Using PBE in VASP 6.6.1, I calculate the density of states near the Fermi level of 9 crystals that contain europium one at a time until one gives 0.52 states/eV per atom within 0.02 states/eV per atom. Earlier calculations provide the volume per atom for each candidate, as follows.

| candidate | volume per atom (Å³) |
|---|---|
| EuCuO2 (R-3m) | 16.86 |
| EuBi2ClO4 (P4/mmm) | 17.67 |
| EuAgO2 (R-3m) | 17.93 |
| LiEuO2 (R-3m) | 16.28 |
| CaEuAl8 (Cmmm) | 21.15 |
| EuSnPN (P3m1) | 23.28 |
| Eu2CuO4 (I4/mmm) | 13.25 |
| Eu2O3 (P-3m1) | 14.73 |
| LaEuAl8 (Cmmm) | 21.25 |

My choice was guided by earlier results for crystals that contain europium. In these, a larger volume per atom mostly comes with a lower density of states near the Fermi level.

For EuAgO2, the first candidate, I get 1.01 states/eV per atom.

To bring the value down, I pick LaEuAl8, with a larger volume per atom (21.25 Å³), and get 0.53 states/eV per atom.

This crystal meets the target of 0.52 states/eV per atom, which ends the search.